## Screening films that contain tellurium for a target electron affinity

To find which of 11 films that contain tellurium reaches an electron affinity of 2.984 eV within 0.030 eV, candidates are calculated in turn with HSE06@PBE in GPAW 26.7.0. Structural relaxation was carried out in advance with PBEsol, and the values were calculated for those structures. The table below gives the band gap of each candidate, taken from earlier calculations.

```
candidate         crystal structure    film  band gap (eV)
Mg3Te2S(11-20)                 P3m1   6.5 Å           3.18
Zn2HgTe3(11-20)                P3m1   4.4 Å           2.66
NaLiGa2Te4(100)                 I-4  10.1 Å           2.33
Ge2SnTe2Se(010)                  Cm   8.3 Å           0.97
Ge2SnTe3(010)                    Cm   8.5 Å           0.93
Ge3TeSeS(010)                    Cm   4.0 Å           1.43
CdTe(11-20)                wurtzite   9.2 Å           2.37
Ge3SnTe2Se2(010)                 Cm  10.3 Å           0.87
BiSbTe2Se(010)                   Cm   4.2 Å           1.79
Zn2TeSe(100)                 Pmn2_1   8.3 Å           3.00
Te8Se(100)                       C2   7.4 Å           1.21
```

Earlier results for films that contain tellurium show that those with a larger band gap mostly have a smaller electron affinity. This trend guides the choice of the next candidate.

1. The first candidate is Zn2HgTe3(11-20), and its electron affinity comes out as 3.045 eV.
2. The value is above the target. The next candidate therefore has a larger band gap: Zn2TeSe(100), at 3.00 eV, gives 3.111 eV.
3. The result for Zn2TeSe(100) moved away from the target, contrary to the rule of thumb, so the band gap is evidently not all that counts. The search continues. As the result exceeds the target, we turn to a crystal with a larger band gap, namely Mg3Te2S(11-20) (3.18 eV), which yields 2.967 eV.

This crystal meets the requirement, and the search is complete after three runs.